## Control of the biaxial strain in the (10-10) plane to set the volume per atom of In2PN (P3m1)

For In2PN (P3m1), the biaxial strain in the (10-10) plane required for a volume per atom of 20.76 Å³ within 0.03 Å³ is located by successive r2SCAN runs in VASP 6.6.1. Calculations are available only at the following settings: -0.8, 0, +0.8 and +1.6 %.

Starting at 0 %, the calculation returns 20.39 Å³. The result so far is too low. Given that stretching a crystal usually gives it more volume, +0.8 % is chosen next and yields 20.56 Å³. Taking the last two results as linear gives about +1.74 % for the target. The nearest available setting is +1.6 %, with 20.75 Å³. This meets the target of 20.76 Å³ within tolerance, and the search stops.